The task is to find the strain along [010] under uniaxial stress that puts the transverse strain of Al7GaP8 (Pm) at -0.51 %, with a tolerance of 0.05 %. We calculate with PBEsol, using the unnamed code. The available settings are -2, -1, +1 and +2 %. There are no runs at any other setting.

At +1 %, the result is -0.26 %. The value so far is too high. Since a crystal that is stretched in one direction usually shrinks across it, the next setting to try is +2 %, on the side that this points to. It gives -0.53 %. This lies within the tolerance of the target, and the search is done.